Among 12 crystals that contain germanium, we look for one whose band gap equals 0.83 eV to within 0.05 eV. The band gap is calculated with PBEsol in VASP 6.6.1, one candidate after another. Before starting, we list the mean nearest-neighbour distance of each candidate, which is known from earlier calculations.

```
candidate     structure  mean nearest-neighbour distance (Å)
Si3GePb2C6         P31m                                1.955
GeO2             P3_121                                1.752
Zn3Si2GeP6           C2                                2.293
Ba2SrCdSiGe4         Cm                                2.810
Zn3Pd3GeSn           Pm                                2.655
Mg4GeSn          P4/mmm                                2.811
Cs5RbAu2Ge8          Pm                                2.932
NbGe2Sn           P-4m2                                2.558
InGe          CsCl type                                3.049
MgCu2GeSe4          I-4                                2.410
Si4GeSn            C222                                2.417
Mg2Ge3Sn3O8          Pm                                2.014
```

Since earlier results for crystals that contain germanium mostly pair a larger mean nearest-neighbour distance with a smaller band gap, we can use the mean nearest-neighbour distance to steer the search among these candidates. For the first candidate, Zn3Si2GeP6, the band gap comes to 0.55 eV. Since the value is too low, the search turns to a smaller mean nearest-neighbour distance, choosing Mg2Ge3Sn3O8 (2.014 Å). It gives 0.82 eV. The result lies close enough to the target of 0.83 eV, and this crystal is therefore the one sought.